# Dependence of the in-plane stress of Co2Cu (P-3m1) on biaxial strain in the (0001) plane

At which biaxial strain in the (0001) plane does the in-plane stress of Co2Cu (P-3m1) reach 3.80 GPa, within 0.80 GPa? MACE-MPA-0 calculations in MACE are used to find out. Runs are available only at -2, -1, +1 and +2 %.

The first run, at −2 %, gives −9.41 GPa. The last result is too low. Given that more stretching needs more tensile stress, the search continues with +1 %. The result there is 3.78 GPa. The search is complete after two runs, since this value is within the tolerance.